We want to know the biaxial strain in the (001) plane for which the mean nearest-neighbour distance of HfTi3Si4 (Pm) comes to 2.528 Å within 0.002 Å. Calculations with SevenNet-0, carried out in SevenNet, will tell us. The set of possible settings is fixed: runs can be made at -2, -1, 0, +1 and +2 %, but not at any other value.

As a starting point we take 0 %, and the result is 2.511 Å.

Our current result is too low, and we know that stretching a crystal usually moves its atoms apart. This tells us which side of the range to search, and the next run, with +1 %, gives 2.522 Å.

A linear estimate from the last two runs puts the target at roughly +1.5 %. The nearest setting available is +2 %, which gives 2.533 Å.

Although the target of 2.528 Å lies between the results for +1 % and +2 %, which are neighbours among the available settings, neither result is close enough to count. The best we can report is +2 %, giving 2.533 Å. Interpolating linearly between the two results suggests that the target would be reached at about +1.5 %.